### Screening crystals that contain bromine for a given refractive index

This search runs through 12 crystals that contain bromine one at a time, calculating the refractive index with r2SCAN in the unnamed code, until one gives 2.094 within 0.020. Previous calculations provide the following band gap for the candidates.

| candidate | band gap (eV) |
|---|---|
| Ag4BrCl3 (Pm-3m) | 1.25 |
| Ba4I2BrClF4 (I4mm) | 4.97 |
| Cs4Sn4BrCl11 (Pm) | 3.37 |
| AgBr (wurtzite) | 1.56 |
| CsRb3Pb4Br12 (Pm) | 3.23 |
| Ac4AsPH4Br2 (C2/m) | 1.90 |
| Ag2BrCl (P-4m2) | 1.58 |
| Cs2PtBr6 (Fm-3m) | 1.61 |
| CsRbPb2Br6 (Pmn2_1) | 3.25 |
| Bi4IBr3O4 (Pm) | 2.58 |
| Cs4Sn4Br5Cl7 (Pm) | 3.23 |
| MgPb2Br6 (P-31m) | 2.72 |

The search is guided by earlier results for crystals that contain bromine, in which a larger band gap mostly came with a lower refractive index.

1. Run 1: Ba4I2BrClF4, with a refractive index of 1.771.
2. The value is too low. The candidate Cs4Sn4BrCl11 has a smaller band gap, 3.37 eV, and its result is 1.853.
3. The result falls short of the target. Next comes Bi4IBr3O4, whose band gap is smaller at 2.58 eV. Result: 2.453.
4. This is too high, so the next candidate has a larger band gap: CsRbPb2Br6, with 3.25 eV. It gives 1.915.
5. Below target, so the next candidate is MgPb2Br6, with a smaller band gap of 2.72 eV. It gives 2.097.

This crystal is the one sought, and the search stops after five runs.